For CdAg2SiSe2S2 (C2), which strain along [010] under uniaxial stress gives a volume per atom of 24.52 Å³, within 0.01 Å³? Each run is a PET-OMat-S calculation in UPET 0.3.1. The set of possible settings is fixed. It consists of -1.6, -0.8, 0, +0.8 and +1.6 %.

At +1.6 %, the first run gives 24.59 Å³. Because stretching a crystal usually gives it more volume and the current value is too high, the next setting to try is +0.8 %. This yields 24.56 Å³.

By a linear estimate the target lies near -0.27 %. The nearest setting available is 0 %. Result: 24.52 Å³. That meets the tolerance, and the search stops after three runs.

Below is every run from the text above, in the order of calculation.

| strain (%) | volume per atom (Å³) |
|---|---|
| 1.6 | 24.59 |
| 0.8 | 24.56 |
| 0 | 24.52 |